# Locating a prescribed density among crystals of space group R-3m

Target: a density of 4.759 g/cm³ within 0.300 g/cm³. Candidates: 14 crystals of space group R-3m. Calculations: PBE, VASP 6.6.1, one at a time. Already available for all candidates is the mean atomic mass:

<table>
<tr><th>candidate</th><th>mean atomic mass (u)</th></tr>
<tr><td>BiAsTe2</td><td>134.78</td></tr>
<tr><td>Sr2C</td><td>62.42</td></tr>
<tr><td>Y2MgC2</td><td>45.23</td></tr>
<tr><td>Pt2SnSe3</td><td>124.30</td></tr>
<tr><td>SiCl</td><td>31.77</td></tr>
<tr><td>Rh2C</td><td>72.61</td></tr>
<tr><td>K2SiSb3</td><td>78.59</td></tr>
<tr><td>GeSn2Se3</td><td>91.16</td></tr>
<tr><td>TiIrSi4</td><td>58.74</td></tr>
<tr><td>ScSi</td><td>36.52</td></tr>
<tr><td>YSe2</td><td>82.28</td></tr>
<tr><td>Li3S2</td><td>16.99</td></tr>
<tr><td>CsB3H2</td><td>27.89</td></tr>
<tr><td>LiOs</td><td>98.58</td></tr>
</table>

The choice is guided by earlier results for crystals of space group R-3m, in which those with a higher mean atomic mass mostly also have a higher density. Starting with Sr2C, the density comes out as 3.153 g/cm³. Too low. Next candidate, higher in mean atomic mass: YSe2 (82.28 u), with 4.824 g/cm³. This crystal is the one sought, and the search ends.